## Finding a crystal with a chosen mean nearest-neighbour distance among crystals of space group R3m

Among 12 crystals of space group R3m, we search for one whose mean nearest-neighbour distance is 2.444 Å within 0.020 Å. The candidates are calculated one by one with PBEsol, using VASP 6.6.1.

Each candidate's mean atomic mass is already available and is shown in the table.

\begin{tabular}{lr}
\hline
candidate & mean atomic mass (u) \\
\hline
TiNb2Co7Mo3 & 71.9 \\
TiTaSiC & 67.2 \\
Li2Zn2PN & 31.6 \\
Cs2SnBr3Cl3 & 81.2 \\
MgHg4SeS4 & 103.4 \\
ZnHgO2 & 74.5 \\
Zr2NiPtSn2 & 112.3 \\
CaHfO2 & 62.6 \\
HfTi6C2N5 & 40.0 \\
Co2Ni2WSi7 & 51.3 \\
AlInAsP & 61.9 \\
ScNbCS & 45.5 \\
\hline
\end{tabular}

For crystals of space group R3m, earlier calculations show that the mean nearest-neighbour distance is mostly larger where the mean atomic mass is higher. We made use of this trend when choosing candidates.

Our first candidate, CaHfO2, gives a mean nearest-neighbour distance of 2.089 Å. Too low, so we move to a higher mean atomic mass. The candidate MgHg4SeS4 has 103.4 u and gives 2.531 Å. The result is above the target. We therefore pick Cs2SnBr3Cl3, whose mean atomic mass is lower at 81.2 u, and obtain 2.794 Å. Here the result for Cs2SnBr3Cl3 went against the trend in mean atomic mass, moving away from the target. We take this into account and continue. Since the value is too high, the next choice is TiTaSiC, with a lower mean atomic mass of 67.2 u. Its result is 2.270 Å. The next candidate is chosen with a straight line through the last two results, which meets the target at a mean atomic mass of about 71.8 u. This is closest to TiNb2Co7Mo3 (71.9 u), which gives 2.455 Å. Since this crystal meets the target, we stop here.